The target is a volume per atom of 30.83 Å³ for CdHgTeSe (R3m), within 0.01 Å³. We calculate with Stillinger-Weber in LAMMPS 22 Jul 2025 to locate the strain along [0001] under uniaxial stress that gives it. Runs are available at -1, -0.5, 0, +0.5 and +1 % and at no other setting.

The first run, at +1 %, gives 31.03 Å³. With the value too high, the study turns to the side that the physics favours, because stretching a crystal usually gives it more volume. It runs +0.5 % and obtains 30.96 Å³. The last two runs define a straight line that hits the target at about -0.43 %. We calculate at the nearest available setting, -0.5 %, which gives 30.83 Å³. This falls inside the tolerance, and no further run is needed.